I search for the biaxial strain in the (001) plane at which the mean nearest-neighbour distance of Ga3SbAsP (Imm2) comes to 2.455 Å, accepting a deviation of 0.001 Å. Each run is a PBEsol calculation in VASP 6.6.1. Only the following settings can be computed: -0.5, 0, +0.5 and +1 %.

A first run at +0.5 % yields 2.460 Å. The result is too high. I know that stretching a crystal usually moves its atoms apart, so the next setting is −0.5 %. It gives 2.450 Å. A straight line through the last two runs reaches the target at about 0.00 %. The nearest available setting is 0 %, which gives 2.455 Å. This is within the tolerance, so the search ends here after three runs.

Here is the full list of runs, kept in the order I ran them.

| strain (%) | mean nearest-neighbour distance (Å) |
|---|---|
| 0.5 | 2.460 |
| −0.5 | 2.450 |
| 0 | 2.455 |